Here we have 11 crystals that contain aluminium, and we want the one whose Young's modulus is 51.9 GPa, within 10.0 GPa. We'll compute Young's modulus candidate by candidate with PBE in SIESTA 5.4.2.

For each candidate, the formation energy is already known from earlier calculations, as shown in the table.

```
candidate           formation energy (eV/atom)
Al2SbAs (P-4m2)                          -0.32
Al3Ag (Cu3Au type)                        0.03
Ba2NbAlO6 (Fm-3m)                        -3.03
Li2LaAl (Heusler)                        -0.19
Ti6AlTlN2 (Fm-3m)                        -0.94
Al2Co (Cmmm)                             -0.33
YScAlN3 (P3m1)                           -1.68
TaAlRu2 (Heusler)                        -0.73
AlGa2SbP2 (P3m1)                         -0.34
Al3Co (Cu3Au type)                       -0.21
ScAlN2 (P4/mmm)                          -1.61
```

Here's a helpful pattern: among crystals that contain aluminium, the formation energy and the Young's modulus tend to move in opposite directions. A higher formation energy mostly means a lower Young's modulus.

We start with YScAlN3, and its Young's modulus comes out at 292.4 GPa. Since the result is above the target, we pick Al3Ag with its higher formation energy of 0.03 eV/atom. That gives 57.1 GPa. This one meets the target of 51.9 GPa within the tolerance, which makes it the crystal we were after.